We look for the biaxial strain in the (11-20) plane at which MgZn2CdO4 (R3m) has a minimum direct gap of 0.30 eV. A result within 0.01 eV of this counts as a match. All runs use PBEsol in VASP. We cannot choose any setting we like here. The only ones we can run are 0, +1, +2 and +3 %.

The search starts at 0 %, where the result is 0.33 eV. A value that is too high at an extreme setting narrows the search a good deal: only the settings on one side are left. Following this, we move on to +2 %. The calculation gives 0.26 eV. If we draw a straight line through the last two results, it meets the target at roughly +0.9 %. We take the closest available setting, +1 %, and get 0.30 eV. This is close enough to the target of 0.30 eV, so the search ends after three runs.

The table below lists every run described above, in the order in which it was made.

```
strain (%)	minimum direct gap (eV)
0	0.33
2	0.26
1	0.30
```